We want the share of Tl replaced by Ga at which LaMgTl (P-62m) has a formation energy of -0.42 eV/atom. A deviation of up to 0.01 eV/atom is acceptable. The calculations use PBE in Quantum ESPRESSO 7.5. Only the settings 0, 33.3, 66.7 and 100 % are open to us.

First run: at 100 %, the result is -0.49 eV/atom. The search starts at the edge of the range of settings. That first value is already too low. So every remaining candidate lies on one side. Next comes 33.3 %. The result is -0.42 eV/atom. The target was -0.42 eV/atom. This result lies within the tolerance, so we stop after two runs.